The question is at which share of Sb replaced by Bi the lattice parameter a of Ge2Sb2Te5 (Cm) reaches 13.837 Å, within 0.009 Å. Calculations with PBE in VASP 6.6.1 are used to answer it. Only the settings 0, 25, 50, 75 and 100 % were available for the calculations.

The series began at 0 %, with a result of 13.753 Å. Since the first run already sat at the end of the range and fell short of the target, the only settings left to test are on the opposite side. Setting 50 % was taken next and gave 13.839 Å.

The target is thus met within the tolerance, and the search concludes. Exactly 13.837 Å would correspond to approximately 48.8 %, by interpolation between the runs.